Selection of a crystal by band gap from crystals that contain selenium

We sought, among 13 crystals that contain selenium, a crystal with a band gap of 1.54 eV to within 0.09 eV. Candidates were calculated one after another with PBEsol using Quantum ESPRESSO.

Earlier calculations provide the formation energy for all candidates, as summarised below.

```
candidate            formation energy (eV/atom)
CaY2TeSe3 (Pm)                          -1.8096
InCuSeS (P3m1)                          -0.3822
ScInGeSe4 (I-4m2)                       -0.7439
MgZn3Se4 (I-42m)                        -0.7909
TaCu3SeS3 (R3m)                         -0.5951
PdSe2 (Pa-3)                            -0.2937
ZrPtPb3Se7 (I4mm)                       -0.4066
Sr2SeSO6 (Pm)                           -2.1236
Ga4Cu2AsPSe4 (C222)                     -0.4118
Y3CuTeSeS3 (P-6)                        -1.1933
Mg6Te5Se (Cm)                           -0.8795
LiTaSe2 (P6_3/mmc)                      -1.0540
Pt2Se3S (Cm)                            -0.4099
```

Earlier results for crystals that contain selenium show that those with a higher formation energy mostly have a smaller band gap. This trend was used to guide the choice among the candidates.

The calculation for Ga4Cu2AsPSe4, taken first, gives 0.00 eV. The value lies below the target. The next candidate, Y3CuTeSeS3, has a lower formation energy of -1.1933 eV/atom and gives 1.58 eV. The result lies within the tolerance, and this crystal is therefore the one sought.